To identify a crystal with a volume per atom of 13.205 Å³ (tolerance 0.100 Å³) among 10 crystals of space group P4mm, LDA calculations were run in VASP 6.6.1 for one candidate at a time. The search was guided by the known mean atomic mass of each candidate, given in the table below.

| candidate | mean atomic mass (u) |
|---|---|
| TiFeCoRe | 87.21 |
| TaNbV2CN3 | 53.72 |
| NaNbBi2O6 | 62.98 |
| TaCoNiSi | 81.67 |
| NbPtIrRu | 145.32 |
| YScAl2N4 | 30.48 |
| CoPdPtSi3 | 74.11 |
| YScIn2N4 | 52.44 |
| NbCuPtRu | 113.15 |
| YScGa2N4 | 41.17 |

The choice was guided by earlier results for crystals of space group P4mm, in which a higher mean atomic mass mostly went with a larger volume per atom. The first candidate was YScAl2N4, for which the volume per atom came out as 10.683 Å³. Since the value fell short of the target, the next candidate had a higher mean atomic mass. This was TiFeCoRe (87.21 u), which gave 12.241 Å³. A straight line through the last two results placed the target at a mean atomic mass of about 122.31 u. Of the remaining candidates, NbCuPtRu came closest (113.15 u) and gave 14.251 Å³. The search ended without a match. From the results obtained and the rule that guided the search, the mean atomic mass of the wanted crystal was expected to lie between 87.21 u and 113.15 u, but none of the untried candidates fell in that range. The closest result was that of TiFeCoRe, at 12.241 Å³.